Calculations with PBEsol in VASP 6.6.1 are used to determine the biaxial strain in the (001) plane at which Sr2RuSnO6 (I4/m) attains a mean nearest-neighbour distance of 2.1100 Å, to within 0.0008 Å. At our disposal are runs at the settings -1.6, -0.8, 0, +0.8 and +1.6 % and at no others, and it is within this set that the answer has to be found.

The first run, at 0 %, gives 2.1077 Å.

It is known that stretching a crystal usually moves its atoms apart. With the current value too low, this fixes the side on which the search must continue, and the run with +0.8 % returned 2.1118 Å.

The search therefore stops here. The target value 2.1100 Å lies between the results for the adjacent settings 0 % and +0.8 %, but both miss it by more than the tolerance allows. The better of the two is +0.8 %, with 2.1118 Å, while a straight line through both results meets the target at approximately +0.45 %.